**Mean nearest-neighbour distance of Cu2HgSnSe4 (I-42m) as a function of biaxial strain in the (001) plane**

Target: a mean nearest-neighbour distance of 2.464 Å for Cu2HgSnSe4 (I-42m), within 0.001 Å. Setting varied: biaxial strain in the (001) plane. Method: PBEsol in SIESTA 5.4.2. Values are available at -1.2, 0, +1.2 and +2.4 %. Other settings have no entries.

We start at 0 %. This gives 2.458 Å. The value so far is too low. Since stretching a crystal usually moves its atoms apart, the next run uses +1.2 %. It gives 2.464 Å. The target is met within the tolerance. The search ends after two runs.